Using optB88-vdW in CP2K, I calculate the in-plane Young's modulus of 10 sheets that contain sulfur one by one until one comes to 80.13 N/m, within 2.00 N/m.

Earlier calculations give the mean nearest-neighbour distance for each candidate, as listed here.

| candidate | mean nearest-neighbour distance (Å) |
|---|---|
| NbS2 | 2.4998 |
| ZrSnS4 | 2.5794 |
| MoSeS | 2.4836 |
| TaSeS | 2.5275 |
| TaNbS4 | 2.4800 |
| GeSnS4 | 2.4949 |
| WSeS | 2.4739 |
| HfSnS4 | 2.5694 |
| ZrS2 | 2.5770 |
| Sb2S3 | 2.7599 |

To pick candidates, I rely on what earlier results show for sheets that contain sulfur: those with a larger mean nearest-neighbour distance mostly have a lower in-plane Young's modulus.

For MoSeS, the first candidate, I get an in-plane Young's modulus of 112.20 N/m. The result is above the target. I therefore choose ZrSnS4, with a larger mean nearest-neighbour distance of 2.5794 Å, and get 58.90 N/m. From a linear estimate through the last two results, I expect the target near a mean nearest-neighbour distance of 2.5412 Å. The closest remaining candidate is TaSeS, at 2.5275 Å. It yields 99.75 N/m. By a straight line through the two latest results, the target should lie at a mean nearest-neighbour distance near 2.5524 Å. The remaining crystal closest to this is HfSnS4 (2.5694 Å). Its result is 64.40 N/m. At this point I have to report that the search found nothing. From the rule I followed and the results collected, the mean nearest-neighbour distance of the wanted crystal should lie between 2.5275 Å and 2.5694 Å. No candidate still on my list has a mean nearest-neighbour distance in that range. For comparison, the closest result was HfSnS4's, 64.40 N/m.